## Density of TaNbC2 (P-6m2) versus share of C replaced by P: search for a target value

For TaNbC2 (P-6m2), the share of C replaced by P giving a density of 7.9 g/cm³ (within 0.1 g/cm³) is determined by PET-OMat-S calculations in UPET. The available settings are limited to 0, 33.3, 50, 83.3 and 100 %.

At 83.3 %, the first run yields 7.4 g/cm³. Since the value is too low and one point gives no direction, 33.3 % is tried next, giving 8.3 g/cm³. By linear estimate from the last two runs, the target lies at about 56 %. The run at 50 %, the nearest setting available, gives 7.9 g/cm³. This satisfies the target within tolerance, and the search ends.

The table lists every run above in the order carried out.

| share replaced (%) | density (g/cm³) |
|---|---|
| 83.3 | 7.4 |
| 33.3 | 8.3 |
| 50 | 7.9 |